There are 14 crystals of four elements to choose from. We look for one with a volume per atom of 16.0 Å³, within 0.6 Å³, calculating one candidate at a time with PBE+D3(BJ) in ABINIT.

We know the mean atomic mass of all candidates beforehand. It is given in the table.

```
candidate   structure  mean atomic mass (u)
Sb2IBrO2         P4mm                    80
Ga4TeSeS2        P3m1                    69
AlBSbN          P-6m2                    43
BiSbTe2Se         R3m                   133
SrPbAsI          Pmm2                   124
Ga3InSe2S2       P3m1                    68
CuAuICl          Pmm2                   106
Bi2IBrO2         P4mm                   109
Ga4TeSe2S        P3m1                    75
In4TeSe2S        P3m1                    97
Ga4TeSe2S         R3m                    75
In4Te2SeS          Cm                   103
HgSiCS           P3m1                    68
Bi4Br3ClO4       I4mm                    98
```

Earlier results for crystals of four elements show that those with a higher mean atomic mass mostly have a larger volume per atom. This trend guides the choice of the next candidate. The first candidate is CuAuICl. Its volume per atom comes out as 23.7 Å³. The value lies above the target. A lower mean atomic mass is called for, and Sb2IBrO2, at 80 u, gives 21.5 Å³. Too high a result points to a crystal with a lower mean atomic mass. The choice is Ga3InSe2S2, with 68 u. It yields 24.2 Å³. The result for Ga3InSe2S2 moved away from the target, against the rule of thumb. The mean atomic mass is evidently not all that counts. The search continues. The next candidate, AlBSbN, has a lower mean atomic mass of 43 u, since the last result was too high. It gives 16.1 Å³. This lies within the tolerance. This crystal is the one that was sought.